Which of 12 crystals of space group Cmmm that contain palladium has a degree of spin polarisation near the Fermi level of 80.13 % within 2.00 %? To answer this, candidates were calculated one after another using PBEsol as implemented in VASP. Earlier calculations provide the volume per atom for every candidate. These values are collected in the following table.

| candidate | volume per atom (Å³) |
|---|---|
| Ni5Pd2Pt | 12.2 |
| Mn3AuPd2 | 14.7 |
| Fe2Ni2PdPt3 | 13.1 |
| MnCo2Pd5 | 13.5 |
| MnPd5 | 14.4 |
| MnPd7 | 14.4 |
| FePd3 | 14.0 |
| Mn2FePd3 | 13.9 |
| Fe3Pd | 12.4 |
| CoPd | 12.7 |
| MnNi2Pd2Pt3 | 13.6 |
| Ni3Pd | 11.6 |

Among crystals of space group Cmmm that contain palladium, a larger volume per atom has in earlier results mostly gone with a lower degree of spin polarisation near the Fermi level. The selection of candidates was guided accordingly.

The first calculation, for MnNi2Pd2Pt3, yields a degree of spin polarisation near the Fermi level of 21.17 %.

The value lies below the target. The next candidate, Ni3Pd, has a smaller volume per atom of 11.6 Å³ and yields 78.79 %.

This is the crystal sought, identified after two runs.